Calculations with HSE06 in the unnamed code were used to find the strain along [001] under uniaxial stress at which Nb2O5 (C2/m) attains a mean nearest-neighbour distance of 1.852 Å, within 0.001 Å. No settings other than -3, -2, -1 and 0 % can be used in the calculations.

Initially, a value of 1.849 Å was obtained at -2 %. As the value was too low and the direction of change was not yet known, a second run was made at -3 %. It gave 1.852 Å. With this, the target was reached to within the tolerance after two runs in total.